At which pressure does the minimum direct gap of Y2PF3 (Cmmm) come to 0.73 eV, within 0.01 eV? Calculations with PBEsol in SIESTA 5.4.2 are used to answer this. Runs can be performed at 0, 2, 4 and 6 GPa, and at no other setting.

At 0 GPa, the first run yields 0.81 eV. The first run used the extreme setting at one end of the available range, and its value was already too high. Only settings on one side of it could therefore bring the value down, and the next run used 2 GPa, which gave 0.79 eV. Not far enough yet, though in the right direction. At 4 GPa, further along, the result is 0.76 eV. Linear estimation from the last two runs places the target near 6.0 GPa. The closest available setting, 6 GPa, gives 0.72 eV. This lies within the tolerance of the target value, and the search ends here.